Among 13 crystals that contain copper, we look for one whose density equals 4.91 g/cm³ within 0.20 g/cm³. The unnamed code calculates the density at the PBE level for one candidate at a time. We have the mean atomic mass for all candidates in advance, as listed here.

| candidate | structure | mean atomic mass (u) |
|---|---|---|
| FeCuSi4 | R-3m | 38.62 |
| Cd2CuSnO4 | P4mm | 58.88 |
| Cd2Co3Cu3N2 | P-4m2 | 62.03 |
| MgCu5S6 | Cm | 44.53 |
| YScCu2 | P4/mmm | 65.24 |
| Zn2InCuSe4 | I-42m | 78.13 |
| Cu6PdPt | Fm-3m | 85.35 |
| CuI | wurtzite | 95.22 |
| NiCuAg4Sn2 | Pmm2 | 98.89 |
| CdCu3SeS3 | Amm2 | 59.77 |
| CuAuSn4Bi4 | C2 | 157.13 |
| Co3Ni2Cu2 | I4mm | 60.18 |
| InCuPI | I2_12_12_1 | 84.06 |

Earlier results show a trend within crystals that contain copper. A higher mean atomic mass mostly comes with a higher density, which points to the next candidate.

1. Starting with Zn2InCuSe4, we obtain 5.30 g/cm³.
2. That is too high, so the next candidate has a lower mean atomic mass: YScCu2, at 65.24 u. It gives 5.63 g/cm³.
3. The value for YScCu2 goes the wrong way despite its mean atomic mass. The rule of thumb has limits, and the search carries on. To bring the value down, we pick a crystal with a lower mean atomic mass, CdCu3SeS3 at 59.77 u. It gives 4.91 g/cm³.

This crystal fits the target of 4.91 g/cm³, and the search stops here.